Calculations with MACE-MPA-0 in MACE 0.3.16 are used to find the biaxial strain in the (010) plane for which Hf2Ti5NbSi8 (Pmm2) attains a volume per atom of 15.97 Å³, to within 0.03 Å³. The settings considered here are restricted to -2.4, -1.2, 0, +1.2 and +2.4 %.

The first run, at +1.2 %, yields 15.77 Å³. It is known that stretching a crystal usually gives it more volume. With the current value too low, the calculation was therefore repeated at +2.4 %, which yielded 15.95 Å³. This lies within the tolerance, and the search was concluded after two runs.